Calculations with PBE, performed with VASP, are used to establish at which biaxial strain in the (0001) plane the mean nearest-neighbour distance of AlInSbAs (R3m) comes to 2.565 Å within 0.002 Å. The settings open to calculation are restricted to -3.6, -2.4, -1.2 and 0 %.

A first calculation is made at −3.6 %, giving 2.554 Å. The value obtained so far is too low. Since stretching a crystal usually moves its atoms apart, the next run is made at −1.2 %, which gives 2.575 Å. A straight line drawn through the last two points meets the target at about −2.3 %. The next run is carried out at the nearest available setting, −2.4 %, with the result 2.564 Å. The deviation from the target of 2.565 Å is within the tolerance, so the search stops here, after three runs in all.